### Choosing the biaxial strain in the (0001) plane for a target volume per atom in GeTe (R3m)

Our goal here: a volume per atom of 26.64 Å³ for GeTe (R3m), within 0.04 Å³, by choosing the right biaxial strain in the (0001) plane. All runs are done with PBEsol in VASP. Runs can only be done at the following settings: -1.5, -0.75, 0, +0.75 and +1.5 %.

The first setting is 0 %, which gives 26.23 Å³. We know that stretching a crystal usually gives it more volume. With the current value too low, that points towards +0.75 %, and the run there gives 26.42 Å³. From the last two runs, a linear estimate puts the target at roughly +1.62 %. We run at +1.5 %, as close as we can get, and obtain 26.65 Å³. The result lies within the tolerance, which completes the search.